Search for a given net spin moment per atom among crystals of space group Fd-3m

Among 9 crystals of space group Fd-3m, one with a net spin moment per atom of 1.71 μB, within 0.06 μB, was sought. Candidates were calculated one after another with PBE, using VASP 6.6.1.

Below, each candidate is listed with its mean nearest-neighbour distance, taken from earlier calculations.

```
candidate,mean nearest-neighbour distance (Å)
Fe3S4,2.19
Gd2Sn2O7,2.14
LiNiO2,2.01
Co,2.43
CsMo2O6,2.09
FeNiO2,2.13
NiIr,2.64
Fe,2.47
Cu3O4,1.96
```

In earlier results for crystals of space group Fd-3m, those with a larger mean nearest-neighbour distance tended to have a larger net spin moment per atom. Candidates were chosen with this in mind.

FeNiO2 was calculated first. Its net spin moment per atom was 1.04 μB. The value lay below the target, so Co, with a larger mean nearest-neighbour distance (2.43 Å), followed. It gave 1.73 μB. This was the crystal sought, and the search ended after two runs.